I wanted to find out which of 11 crystals that contain arsenic had a Debye temperature of 367 K, within 8 K. The candidates were calculated one at a time with PET-OMat-S in UPET 0.3.1.

Earlier calculations had given the mean nearest-neighbour distance for each candidate, as shown in the following table.

\begin{tabular}{lrr}
\hline
candidate & structure & mean nearest-neighbour distance (Å) \\
\hline
Ga3AsPN & P3m1 & 2.1983 \\
ZrTiNi8As4 & Cmmm & 2.4003 \\
Cs3SbAsBr9 & P3m1 & 2.9624 \\
Ni2BiAs & P-6m2 & 2.4989 \\
Al2Ga3As4P & R3m & 2.4531 \\
YRhAs & I4\_1md & 2.6358 \\
NaMgAs & P4/nmm & 2.7987 \\
GaAs & NiAs type & 2.7044 \\
Al5As2P3 & R3m & 2.4025 \\
AlGa2In2As5 & Cm & 2.5189 \\
Ga4In4BiSb3As4 & R3m & 2.5928 \\
\hline
\end{tabular}

The choice was guided by earlier results for crystals that contain arsenic, in which a larger mean nearest-neighbour distance was mostly found together with a lower Debye temperature.

The first calculation was for Ni2BiAs, and the result was 221 K. To bring the value up, a candidate with a smaller mean nearest-neighbour distance was needed. The choice was Ga3AsPN, at 2.1983 Å, and its result was 367 K. This crystal was therefore the one sought, found after two runs.